This search looks for the biaxial strain in the (001) plane that brings the density of MgZn2CdTe4 (Cm) to 5.179 g/cm³, to within 0.008 g/cm³, using r2SCAN in VASP. Because runs can only be performed at -1.5, -0.75, 0, +0.75 and +1.5 %, the question comes down to choosing among these settings.

At 0 %, the opening run comes out at 5.142 g/cm³.

So far the result is too low. Physics offers a guide here: stretching a crystal usually lowers its density. Following that hint, the next run uses −1.5 % and yields 5.221 g/cm³.

A straight line through the last two runs reaches the target at about −0.70 %. The nearest available setting is −0.75 %, which gives 5.181 g/cm³.

The result sits close enough to the target to count as a hit, and the search finishes after three runs.

Gathered in one place, the runs look like this, listed from first to last.

```
strain (%)  density (g/cm³)
0                     5.142
−1.5                  5.221
−0.75                 5.181
```